Density of TiTa5C6 (C2/m) tuned by biaxial strain in the (001) plane

Aim of this series: the biaxial strain in the (001) plane giving TiTa5C6 (C2/m) a density of 13.41 g/cm³ within 0.05 g/cm³, found from runs with PBEsol in VASP. Settings available for the runs: -3, -1.5, 0, +1.5 and +3 %. Nothing in between could be run.

The first run, at 0 %, gave 13.12 g/cm³. So far the result was too low. It is known that stretching a crystal usually lowers its density. On that basis -1.5 % was chosen next. It gave 13.38 g/cm³. That met the target within the tolerance. The search was closed after two runs.